**Looking for the right electron affinity among films that contain boron**

In this exercise, we search 9 films that contain boron for one with an electron affinity of 3.8 eV, to within 0.1 eV. Each candidate is calculated separately with r2SCAN in VASP 6.6.1.

We start from the band gap of each candidate, which earlier calculations provide. The values are collected below.

\begin{tabular}{lrrr}
\hline
candidate & crystal structure & film & band gap (eV) \\
\hline
B3AsP2(11-20) & P3m1 & 6.5 Å & 0.8 \\
AlBN2(11-20) & P3m1 & 4.3 Å & 2.4 \\
B3SbAs2(010) & Imm2 & 20.9 Å & 0.2 \\
Ga4BSb2As3(11-20) & R3m & 4.0 Å & 1.5 \\
Al2BAsP2(100) & Imm2 & 5.5 Å & 0.4 \\
AlBSb2(11-20) & R3m & 4.0 Å & 1.3 \\
BSb(110) & zinc blende & 7.4 Å & 0.4 \\
BSi2As(110) & I-42d & 3.6 Å & 0.4 \\
Al2InBP4(11-20) & P3m1 & 9.4 Å & 1.2 \\
\hline
\end{tabular}

We pick candidates with one trend in mind. In earlier results for films that contain boron, a larger band gap mostly came with a smaller electron affinity.

1. Our first run is for Al2InBP4(11-20), which gives 4.0 eV.
2. We need a lower result, which points to a larger band gap. AlBSb2(11-20), with 1.3 eV, gives 4.0 eV.
3. Since we are above the target, we move to a larger band gap and try Ga4BSb2As3(11-20), with a band gap of 1.5 eV. This gives 3.8 eV.

That is close enough to the target of 3.8 eV, so the search ends with this crystal after three runs.